### The band gap on the k-point mesh of crystals that contain iron: a screening for a specified value

The question is which of 9 crystals that contain iron has a band gap on the k-point mesh of 1.8 eV, within 0.1 eV. The band gap on the k-point mesh is calculated for one candidate at a time with PBE+U in VASP. Zero stands for any gap under 0.1 eV. The following table gives, for each candidate, the formation energy taken from earlier calculations.

| candidate | structure | formation energy (eV/atom) |
|---|---|---|
| TiFeO2F2 | C2/c | -2.97 |
| Gd4Ga6FeGe6 | Im-3m | -0.46 |
| Gd2FeB4 | Ibam | 0.06 |
| V2Tl2FeO8 | P4bm | -1.81 |
| EuAl6Fe6 | Immm | -0.27 |
| Fe2CoMo3O12 | Cmm2 | -1.85 |
| Ta2FePb3O9 | Cm | -2.40 |
| Rb4Fe2NiO6 | C2/m | -1.51 |
| Fe3P2O8 | P2_1/c | -2.31 |

For crystals that contain iron, the band gap on the k-point mesh is mostly smaller where the formation energy is higher, according to earlier results. This relation informs the selection.

1. For TiFeO2F2, the first candidate, the result is 2.6 eV.
2. Because the result lies above the target, the choice falls on a crystal with a higher formation energy, namely Fe3P2O8 (-2.31 eV/atom). The calculated value is 3.6 eV.
3. The value for Fe3P2O8 lies further from the target than before, although the rule of thumb suggested otherwise. Factors other than the formation energy therefore play a role. The search is continued. To bring the result down, a candidate with a higher formation energy is needed. The next calculation is for Gd4Ga6FeGe6, with a formation energy of -0.46 eV/atom, and gives 0.0 eV.
4. Joining the last two results by a straight line places the target near a formation energy of -1.39 eV/atom. Among the candidates left, Rb4Fe2NiO6 (-1.51 eV/atom) is the closest, and its calculation yields 1.8 eV.

This lies within the tolerance, and the crystal is accordingly the one being looked for.